We look for the strain along [0001] under uniaxial stress that gives SiC (P6_3mc) a minimum direct gap of 4.248 eV, to within 0.009 eV. Each run is a G0W0@PBE calculation in VASP 6.6.1. The structures were relaxed beforehand with PBE, a different method. The choice of settings is fixed. Calculations can be done at 0, +1, +2 and +3 %, and at no other values.

The search begins at +1 %, with a result of 4.229 eV. This falls short of the target. A single point cannot show the way. At 0 %, the second run gives 4.273 eV. So no available setting works. The neighbours 0 % and +1 % bracket 4.248 eV, but both results fall outside the tolerance. +1 % is closest, with 4.229 eV. A straight line through the two results meets the target at roughly +0.6 %.